Choosing the share of As replaced by P at which GaIn5Sb3As3 (Pm) attains a required mean nearest-neighbour distance

We want the share of As replaced by P at which GaIn5Sb3As3 (Pm) has a mean nearest-neighbour distance of 2.65 Å, within 0.01 Å. To find it, runs are made with PET-MAD-S 1.6 in UPET. Only the settings 0, 33.3, 66.7 and 100 % are available for calculation.

The first run, at 33.3 %, gives 2.63 Å. Too low, then. Since one run alone does not indicate the direction, we make a second at 0 % and obtain 2.65 Å. That meets the target: at 0 % the result is 2.65 Å, found after two runs.